To find which of 9 crystals of space group Cm reaches an effective electron mass of 0.37 mₑ to within 0.01 mₑ, candidates were calculated in turn using PBE as implemented in GPAW with local orbitals. The candidates and their minimum direct gap, as known from earlier calculations, are set out below.

| candidate | minimum direct gap (eV) |
|---|---|
| Cd3Pb2TeSe4 | 1.161 |
| Y2SiGeO7 | 4.382 |
| Mg2Cd3TeSe4 | 1.026 |
| BiSb3Te5Se | 0.405 |
| Cd5Pb3Te8 | 1.205 |
| Cd5Te3Se2 | 0.424 |
| Hg2Pb2Te3Se | 0.643 |
| BeCdSeS | 1.619 |
| Si5SnC6 | 2.309 |

The choice was guided by earlier results for crystals of space group Cm, in which a larger minimum direct gap usually accompanied a larger effective electron mass.

For Mg2Cd3TeSe4, the first crystal calculated, the effective electron mass is 0.11 mₑ. The result lies below the target, and the search moves to a larger minimum direct gap. For Si5SnC6 (2.309 eV) the calculation yields 0.37 mₑ. Its result meets the target of 0.37 mₑ within the tolerance, which identifies it as the crystal sought.